Using PBEsol in VASP, I search for the pressure that gives Ni3PtGe4 (Cmmm) a lattice parameter c of 3.050 Å, with a tolerance of 0.002 Å. In this workflow I am limited to the settings 0, 2, 4 and 6 GPa.

The first run, at 0 GPa, gives 3.074 Å. At this point the result was too high. It is known that pressure usually shortens the lattice parameters, so the next run used 2 GPa and gave 3.062 Å. The straight line through the last two results crosses the target at about 4.0 GPa. At the nearest setting, 4 GPa, I get 3.051 Å. That is within the tolerance, so the search stops here.